## Mean nearest-neighbour distance of Si5Ge (P3m1) as a function of strain along [0001] under uniaxial stress

For Si5Ge (P3m1), the strain along [0001] under uniaxial stress is varied until the calculated mean nearest-neighbour distance equals 2.3720 Å within 0.0020 Å. All runs use PBE in VASP 6.6.1. Only the following settings can be evaluated: -2, -1, 0, +1 and +2 %.

An initial run is made at +2 % and gives 2.3890 Å. At this stage the result is too high. It is known that stretching a crystal usually moves its atoms apart. The search therefore moves to +1 %, where the value is 2.3832 Å. The linear estimate based on the last two runs is approximately -0.9 %. The closest setting that can be used is -1 %, and it yields 2.3631 Å. From a straight line through the previous two points, the target should be reached at roughly -0.1 %. The next run, at 0 %, gives 2.3730 Å. This meets the tolerance, and the search is complete after four runs.